Target for Co2NiPtB4 (Pm): a density of 10.029 g/cm³, within 0.007 g/cm³. I change the biaxial strain in the (100) plane and calculate each setting with PET-OMat-S in UPET. My runs have to be done at one of -1.5, -1, -0.5 and 0 %.

Starting at 0 %, I get 9.977 g/cm³. Result is too low. From physics, stretching a crystal usually lowers its density. Next I ran −1 %, and it gave 10.073 g/cm³. The last two runs, joined by a straight line, point to about −0.54 %. The closest I can take is −0.5 %, which gives 10.025 g/cm³. Good enough: the result is within tolerance, and I made three runs in total.

Below is each run I described above, listed in the order of running.

```
strain (%)	density (g/cm³)
0	9.977
-1	10.073
-0.5	10.025
```